# Search over biaxial strain in its plane for a target film height of SnO (single layer)

We look for the biaxial strain in its plane that brings the film height of SnO (single layer) to 2.332 Å, to within 0.005 Å, with MACE-MPA-0 calculations run in MACE. The available settings are -1.2, 0, +1.2 and +2.4 %, and no others.

At 0 %, the first result is 2.361 Å. Since one run cannot tell which way lowers the value, the next run is at -1.2 %, giving 2.394 Å. A straight line through the last two runs reaches the target near +1.1 %. The nearest available setting is +1.2 %, which gives 2.329 Å. That meets the target 2.332 Å within the tolerance. Search complete after three runs.